Problem: which of 8 crystals of three elements has a Young's modulus of 80 GPa, within 2 GPa? The Young's modulus is calculated with SevenNet-0+D3(BJ) in SevenNet, one candidate at a time. For each candidate, the formation energy is already available from previous calculations:

| candidate | formation energy (eV/atom) |
|---|---|
| Zr2SeO3 (Pmm2) | -2.7075 |
| AlGaS3 (Cm) | -0.9344 |
| NbTlO4 (P2/c) | -1.8330 |
| ScInO3 (C2/m) | -2.6011 |
| Sn3Se4S2 (Cm) | -0.4506 |
| Ga3InSe4 (Cm) | -0.5492 |
| In6Se5S (Cm) | -0.5155 |
| Sr3Ca2O5 (C2/m) | -2.9684 |

In earlier results for crystals of three elements, the formation energy and the Young's modulus mostly move in opposite directions: a higher formation energy, a lower Young's modulus. This trend guides the search among the candidates. First candidate: In6Se5S, with 28 GPa. To raise the result, NbTlO4 is taken next, with a lower formation energy of -1.8330 eV/atom. It gives 100 GPa. The value is above the target. The next candidate, AlGaS3, has a higher formation energy of -0.9344 eV/atom and yields 81 GPa. The result is within the tolerance, so this is the crystal that was looked for.